## Finding the share of As replaced by Bi that gives AlAs (zinc blende) a desired maximum gap near the Fermi level

To find out which share of As replaced by Bi gives AlAs (zinc blende) a maximum gap near the Fermi level of 1.802 eV, within 0.040 eV, we carry out a series of HSE06 calculations in VASP. Calculations are available only at the following settings: 0, 3.7, 6.25 and 12.5 %.

Starting at 3.7 %, the result is 2.007 eV. The value is too high, and the direction to move is not yet known, so a second run follows at 0 %. It yields 2.163 eV. A linear estimate from the last two points puts the target near 8.6 %, so we run at 6.25 %, the closest setting, and obtain 1.792 eV. With that, the target is met within the tolerance, and the search ends.